Here we search 10 crystals of four elements for a bulk modulus of 141.2 GPa. The tolerance is 4.0 GPa. We calculate one candidate after the other with PET-MAD-S 1.6 in UPET.

Here is the volume per atom of each candidate, as found in earlier calculations.

| candidate | volume per atom (Å³) |
|---|---|
| Mg5Zn3Se4S4 (Cm) | 23.2 |
| LiCuHBr (R3m) | 16.7 |
| Ta2Mo2Si7Ge (P4mm) | 13.9 |
| MgZn2BeS4 (R3m) | 19.0 |
| LuScAsP (I-4m2) | 20.8 |
| CoPdSeO (R3m) | 13.8 |
| In3BAs2P2 (Cm) | 22.8 |
| BeSn2PbAs4 (I-4) | 27.5 |
| MgZrInIr (F-43m) | 18.0 |
| Ga3In2Sb4P (R3m) | 29.6 |

We can lean on earlier results for crystals of four elements. In those, crystals with a larger volume per atom mostly had a lower bulk modulus. The choice follows this trend.

1. We begin with MgZrInIr and get 127.8 GPa.
2. Too low. The next candidate should have a smaller volume per atom. We choose LiCuHBr, whose volume per atom is 16.7 Å³, and get 31.4 GPa.
3. The result for LiCuHBr moved away from the target. That goes against the rule of thumb. So the volume per atom is not all that counts. The search goes on. We are below the target. So we look for a smaller volume per atom. CoPdSeO, at 13.8 Å³, gives 142.1 GPa.

The search is over after three runs: this crystal is the one we were looking for.